This search fixes the pressure for which AlB2As3 (P-6m2) reaches a lattice parameter a of 3.3448 Å, give or take 0.0030 Å. Calculations: PBE+D3(BJ), the unnamed code. We can run the calculations only at 0, 2, 4, 6 and 8 GPa.

At 0 GPa the calculation returns 3.3808 Å. The value so far is too high. Since pressure usually shortens the lattice parameters, the next run moves to 4 GPa, which gives 3.3437 Å. This meets the target of 3.3448 Å, so no further runs are needed. For exactly 3.3448 Å, interpolation between runs suggests about 3.88 GPa.